AlGaIn2O6 (P-6m2): pressure required for a target band gap

The aim is the pressure that brings the band gap of AlGaIn2O6 (P-6m2) to 1.90 eV, within 0.02 eV. Calculations with MS2 in GPAW answer this. Prior to these calculations, the structures were relaxed with PBE. Computations were restricted to 0, 3, 6 and 9 GPa.

A first run at 9 GPa gives 2.13 eV.

The first run, at the limit of the available settings, gave too high a value. Only the settings on one side are left, and 6 GPa is tried next: 2.02 eV.

From a straight line through the last two results, the target lies at about 2.7 GPa. We run at 3 GPa, the nearest setting available, and obtain 1.91 eV.

The result matches the target of 1.90 eV within tolerance, and no further runs are needed.